At which pressure does the mean nearest-neighbour distance of AlCu3 (Fm-3m) reach 2.474 Å, within 0.005 Å? This is determined by calculations with PET-MAD-S 1.6 in UPET. Calculations can be carried out at 0, 5, 10, 15 and 20 GPa and at no other settings.

The search begins at 0 GPa, which gives 2.501 Å. Result so far: too high. It is known that pressure usually brings the atoms closer together. Accordingly, 5 GPa was run next and gave 2.473 Å. This falls within the tolerance, so no further settings were tried. The interpolated setting for 2.474 Å is about 4.82 GPa.